This study seeks the biaxial strain in the (100) plane that brings the strain normal to the plane of CaCdF4 (P4/mmm) to -0.7 %, within 0.2 %, by means of PBE calculations with VASP. The available runs are restricted to settings of -1.6, -0.8, +0.8 and +1.6 %.

A first calculation is made at -1.6 %, giving 1.7 %. The value obtained so far is too high. Since a crystal that is stretched in a plane usually gets thinner across it, the next run used +0.8 %, which gave -0.8 %. This value lies within the tolerance, and the search therefore ends after two runs. From the interpolated results, exactly -0.7 % corresponds to a setting of about +0.704 %.